Target: a transverse speed of sound of 1.71 km/s, within 0.03 km/s, among 10 crystals that contain ruthenium. Each candidate is calculated separately with SevenNet-l3i5 in SevenNet 0.13.0. The mean atomic mass is already known for each candidate:

| candidate | mean atomic mass (u) |
|---|---|
| FeCo6RuSi8 (R3) | 46 |
| IrRuO4 (Cmmm) | 60 |
| Al3CoNiRu (P-3m1) | 50 |
| HfRuSi2 (Pmma) | 84 |
| Sr2CaRu3O9 (P4/mmm) | 44 |
| Ni3RuSi4 (Pm) | 49 |
| TaRuPb2O6 (P4/mmm) | 79 |
| FeRu2Pb (Heusler) | 116 |
| NiRu5 (P-3m1) | 94 |
| CoNiPtRu3 (P4mm) | 103 |

Past results on crystals that contain ruthenium point one way. A higher mean atomic mass usually comes with a lower transverse speed of sound, and that helps decide what to try.

The first run is for Sr2CaRu3O9: 2.99 km/s. Too high. Going to a higher mean atomic mass, I picked FeRu2Pb (116 u), which gives 1.72 km/s. This result fits, so this crystal is the answer and the search ends.